**Finding the biaxial strain in the (100) plane that gives BaTi2O5 (C2) a target band gap**

The question is which biaxial strain in the (100) plane gives BaTi2O5 (C2) a band gap of 4.185 eV, within 0.007 eV. Runs at several settings with PBE0 in VASP 6.6.1 answer it. The crystal structures had been relaxed with PBEsol before these calculations. For reference, the available settings are -3.6, -2.4, -1.2 and 0 %, and no others.

We begin at 0 %, which gives 4.325 eV.
A value above the target at the outermost setting leaves settings on one side only. The next, -1.2 %, yields 4.276 eV.
A linear estimate from the last two runs puts the target near -3.4 %. The closest setting that can be used is -3.6 %, and it gives 4.187 eV.
This falls within the tolerance, so the search is complete.